Setting the effective electron mass of ScTaO4 (Pc) by varying the pressure

The task is to find the pressure at which ScTaO4 (Pc) has an effective electron mass of 1.254 mₑ, to within 0.006 mₑ. Each run uses TPSS in VASP. The structures used here come from an earlier relaxation with PBEsol. Runs can only be done at 0, 3, 6 and 12 GPa. Nothing in between is available.

At 0 GPa, the first calculation yields 1.240 mₑ. Run 1 was at an end of the available range. The value was too low. The search continues on the one remaining side. Setting 3 GPa gives 1.255 mₑ. The target of 1.254 mₑ is met within the tolerance, and the search finishes after two runs. Linear interpolation between the runs places an exact 1.254 mₑ near 2.80 GPa.